## Locating a wanted bulk modulus among crystals of space group P1 that contain lead

Among 12 crystals of space group P1 that contain lead, the aim is to find a crystal with a bulk modulus of 47 GPa, within 2 GPa. The calculations use PET-OMat-S in UPET 0.3.1 and treat one candidate at a time.

The following table lists the formation energy of each candidate, taken from earlier calculations.

| candidate | formation energy (eV/atom) |
|---|---|
| Si3Ge2Sn2PbC4 | 0.62 |
| Si3Ge5SnPb | 0.10 |
| Ba4SnPb3S8 | -1.32 |
| Si6PbC | 0.29 |
| Si20Ge2SnPb | 0.09 |
| SiPb11 | 0.10 |
| Ba4Sn3PbS8 | -1.31 |
| Si3Ge2SnPb2C4 | 0.63 |
| SiSn6Pb5 | 0.19 |
| PtPb3P2 | -0.01 |
| Si4Ge6SnPb | 0.11 |
| La12Mg2InPb | -0.16 |

Earlier results for crystals of space group P1 that contain lead show that those with a higher formation energy mostly have a higher bulk modulus. This guides the choice of the next candidate.

1. The search starts with Ba4Sn3PbS8, which gives a bulk modulus of 23 GPa.
2. With the value too low, a candidate with a higher formation energy follows. La12Mg2InPb, whose formation energy is -0.16 eV/atom, gives 31 GPa.
3. The result lies below the target. The next candidate therefore has a higher formation energy: Si6PbC, at 0.29 eV/atom, which gives 86 GPa.
4. A straight line through the last two results puts the target at a formation energy of about -0.03 eV/atom. Of the candidates left, PtPb3P2 comes nearest (-0.01 eV/atom), and it gives 50 GPa.

For reference, the formation energy sought lies in the interval from -0.16 eV/atom to -0.01 eV/atom, as follows from the results so far and the rule used to choose candidates. The untried candidates all lie outside this interval. The search therefore closes without a match, and the closest computed value is 50 GPa, for PtPb3P2.